# Determination of the biaxial strain in the (001) plane that yields a prescribed volume per atom in CdF2 (fluorite)

A sequence of runs with PBEsol in Quantum ESPRESSO is carried out to identify the biaxial strain in the (001) plane at which the volume per atom of CdF2 (fluorite) equals 12.82 Å³ within 0.03 Å³. The settings considered here are restricted to -1.6, -0.8, 0, +0.8 and +1.6 %.

An initial run is made at 0 % and results in 13.07 Å³.

It is known that stretching a crystal usually gives it more volume. With the current value too high, the calculation was therefore repeated at -1.6 %, which yielded 12.82 Å³.

With this value, the target of 12.82 Å³ is met within the tolerance, so the search was ended after two runs.